This search looks for the pressure that brings the volume per atom of Si2Ge3Sn (P3m1) to 23.654 Å³ within 0.050 Å³. All runs use GFN1-xTB in tblite 0.8.0. Only the settings 0, 1, 2 and 3 GPa were available for the runs.

A first run is made at 2 GPa and gives 23.944 Å³.

With the value too high, the choice of the next setting follows from the fact that pressure lowers the volume per atom. It is 3 GPa, with a result of 23.656 Å³. Here the target of 23.654 Å³ is met within the tolerance, after two runs in total.